Matching a chosen volume per atom within crystals that contain antimony

Which of 16 crystals that contain antimony has a volume per atom of 29.06 Å³, to within 0.60 Å³? The volume per atom is calculated with SevenNet-0 in SevenNet 0.13.0, one candidate at a time.

The candidates, with their known mean atomic mass:

```json
[
  {"candidate": "Al4B4Sb2AsP5 (P1)", "mean atomic mass (u)": 39.03},
  {"candidate": "Ga2SbAs (P-4m2)", "mean atomic mass (u)": 84.03},
  {"candidate": "Au5HgSbO6 (P-31c)", "mean atomic mass (u)": 107.94},
  {"candidate": "GaAlSb2 (C222)", "mean atomic mass (u)": 85.06},
  {"candidate": "HfRhSb (half-Heusler)", "mean atomic mass (u)": 134.39},
  {"candidate": "Al7Sb2P5 (R3m)", "mean atomic mass (u)": 41.95},
  {"candidate": "GaInSbP (Pmm2)", "mean atomic mass (u)": 84.32},
  {"candidate": "Ni2BiSb (P-6m2)", "mean atomic mass (u)": 112.03},
  {"candidate": "GaInSb2 (R3m)", "mean atomic mass (u)": 107.02},
  {"candidate": "Ti2FeCoSb2 (R3m)", "mean atomic mass (u)": 75.67},
  {"candidate": "AlIn2SbP2 (I4mm)", "mean atomic mass (u)": 73.39},
  {"candidate": "GaFeSb2O6 (R3)", "mean atomic mass (u)": 46.51},
  {"candidate": "Li5SbO5 (C2/m)", "mean atomic mass (u)": 21.50},
  {"candidate": "InBSbAs (Pm)", "mean atomic mass (u)": 80.58},
  {"candidate": "TiNi2Sb (Heusler)", "mean atomic mass (u)": 71.75},
  {"candidate": "SnSb (P6/mmm)", "mean atomic mass (u)": 120.23}
]
```

For crystals that contain antimony, earlier results link a higher mean atomic mass with a larger volume per atom in most cases. That trend steers the choice of candidate.

Starting with TiNi2Sb, the result is 14.31 Å³.

Too low. The next candidate should have a higher mean atomic mass, so SnSb (120.23 u) is tried. It gives 28.89 Å³.

This is the crystal that was looked for, so the search ends here.